The task was to determine the biaxial strain in the (100) plane that brings the density of Zn3CdS4 (Pm) to 4.521 g/cm³ within 0.007 g/cm³. I used PBEsol in GPAW for this. Runs are possible only at the following settings: -2.4, -1.6, -0.8 and 0 %.

At 0 %, the first calculation gave 4.426 g/cm³.

It is known that stretching a crystal usually lowers its density. As the value was too low, the next run used -1.6 %, and the result was 4.520 g/cm³.

As this is within the tolerance, no further runs were needed. The search took two runs in total.